We're looking among 11 crystals that contain silicon for one with an elastic constant C44 of 16 GPa, give or take 3 GPa. Each candidate is calculated with MACE-MPA-0 in MACE 0.3.16, one after the other. We can start from what earlier calculations tell us, namely the volume per atom of each candidate:

```
candidate	structure	volume per atom (Å³)
Co3PdSi4	R3	11.531
Ba5Si3	I4/mcm	37.009
Co4PtRu2Si2Ge2	P3m1	13.331
NdMn6Si6	P6/mmm	13.550
Si9Pb	I-4m2	22.169
SmAuSi	P4/nmm	21.885
TaNi6SiGe	P-6	11.994
Ni6Pt2Si3Ge	P3m1	12.386
TaNbSi	P3m1	17.235
Li2CdSiTe4	I-4	31.714
ZrV2Si2	I4/mmm	15.230
```

Earlier results for crystals that contain silicon show that those with a larger volume per atom mostly have a lower elastic constant C44. That gives us a way to choose the next candidate. For the first run we take SmAuSi and get 44 GPa. We're over the target, so the next candidate should have a larger volume per atom. Li2CdSiTe4 has 31.714 Å³, and it comes out at 15 GPa. That is within the tolerance, so this crystal is the one we were looking for, found after two runs.